For 9 point defects in crystals that contain tin, the maximum gap near the Fermi level is not yet known. The crystal that reaches 1.68 eV, within 0.07 eV, is located by calculating the candidates successively with PBEsol in the unnamed code.

Earlier calculations provide the distance to the site's neighbours for every candidate. These values are given in the following table.

| candidate | crystal structure | defect | mean distance to neighbours (Å) |
|---|---|---|---|
| CdSnO3 | R-3 | F-doped, cell of 40 atoms | 2.283 |
| GeSnSeS3 | P1 | Cl-doped, cell of 36 atoms | 2.601 |
| SnO2 | Pbcn | 12.5% F | 2.254 |
| Ge2SnO6 | C2/c | Sb-doped, cell of 36 atoms | 2.110 |
| SnPb5Te4S2 | Pm | Na-doped, cell of 24 atoms | 3.088 |
| CdSnP2 | I-42d | Ge-doped, cell of 40 atoms | 2.354 |
| SnSiO4 | C222_1 | Ga-doped, cell of 24 atoms | 1.828 |
| MgSnAsP | I2_12_12_1 | S-doped, cell of 32 atoms | 2.580 |
| MgZnGeSnO6 | R3 | Al-doped, cell of 40 atoms | 1.882 |

Within point defects in crystals that contain tin, earlier calculations show that a smaller maximum gap near the Fermi level mostly accompanies a larger distance to the site's neighbours. Candidates are chosen with this in mind.

For Ge-doped CdSnP2, the first candidate, the calculation yields 0.39 eV.

This is too low, so a crystal with a smaller distance to the site's neighbours is taken next: Ga-doped SnSiO4, whose distance to the site's neighbours is 1.828 Å. It gives 3.01 eV.

Drawing a straight line through the last two points, one expects the target at a distance to the site's neighbours of roughly 2.095 Å. Sb-doped Ge2SnO6, with 2.110 Å, lies nearest to this and yields 1.66 eV.

With 1.66 eV, Sb-doped Ge2SnO6 reaches the target after three runs.